Let's search 11 crystals of space group I4_1/a for one whose formation energy comes to -0.68 eV/atom, within 0.10 eV/atom, calculating one candidate at a time with PBEsol in VASP. Here is the mean nearest-neighbour distance for every candidate, taken from earlier calculations:

```
candidate  mean nearest-neighbour distance (Å)
CaWSe4                                   2.444
Li4HN                                    1.925
YAsO4                                    1.820
NaTcO4                                   1.847
KTcO4                                    1.890
In4Ag                                    2.864
CaMoSe4                                  2.439
RbTcO4                                   1.912
HfTiO4                                   1.893
ZrSnO4                                   2.016
AgS4Br                                   2.255
```

Earlier results for crystals of space group I4_1/a show that those with a larger mean nearest-neighbour distance mostly have a higher formation energy, so we use that to choose.

We start with YAsO4, whose formation energy comes out as -2.48 eV/atom. This undershoots. The search turns to CaMoSe4, whose mean nearest-neighbour distance is larger at 2.439 Å. The result is -0.64 eV/atom. This is the crystal that meets -0.68 eV/atom, and we stop.